For TiCo6W (P4/mmm), the question is at which biaxial strain in the (001) plane the volume per atom reaches 11.73 Å³, within 0.01 Å³. Calculations with PET-OMat-S in UPET 0.3.1 answer it one run at a time. The calculations can only be carried out at a fixed set of settings, namely 0, +0.75, +1.5 and +2.25 %.

Starting at 0 %, the calculation returns 11.48 Å³.

It is known that stretching a crystal usually gives it more volume. Because the result obtained so far is too low, the next run uses +1.5 %, and it yields 11.64 Å³.

If the result changed in a straight line, the target would lie at about +2.34 %. The run at +2.25 %, the nearest available setting, gives 11.72 Å³.

That result lies within the tolerance, and the search ends here, after three runs.